We want to know at which strain along [001] under uniaxial stress the minimum optical phonon frequency of Pt2Si (I4/mmm) reaches 123 cm⁻¹, within 1 cm⁻¹. We answer this with PBE calculations in VASP 6.6.1. Runs are available at 0, +0.5, +1 and +1.5 % and at no other settings.

We begin at 0 % and obtain 129 cm⁻¹. With the first run at a limit of the range and its value too high, the remaining choices all lie on one side. The run at +1 % yields 123 cm⁻¹. So +1 % is the setting we were looking for. It gives 123 cm⁻¹, close enough to 123 cm⁻¹.